### Screening crystals of space group R-3 for a prescribed volume per atom

Which of 15 crystals of space group R-3 has a volume per atom of 28.71 Å³, within 0.30 Å³? Candidates are calculated one at a time with MACE-MPA-0 in MACE 0.3.16.

Below, each candidate is listed with its known mean atomic mass.

```
candidate   mean atomic mass (u)
Ba2Zr7O16                   46.8
Y2ScAlO6                    34.6
La4Hf3O12                   67.5
CoSnO3                      45.1
Ba2TaSbO6                   67.3
Zr2Te3                     113.0
HfCdB2O6                    40.9
La2SnPbO6                   70.0
ZnCoO3                      34.5
NaNbO3                      32.8
La2YGaO6                    53.2
CaLi2Si2O6                  18.7
Li16Ta2P8O                  27.3
Li8CeO6                     19.4
BaCo2As2O8                  41.0
```

Earlier results are available for crystals of space group R-3. They show that the volume per atom mostly rises with the mean atomic mass, so a higher mean atomic mass points to a larger volume per atom. This guides the selection.

1. The search starts with La4Hf3O12, which gives 13.78 Å³.
2. The value lies below the target. The next choice is Zr2Te3, with a higher mean atomic mass of 113.0 u. It gives 28.71 Å³.

This crystal meets the target within the tolerance. The search is complete.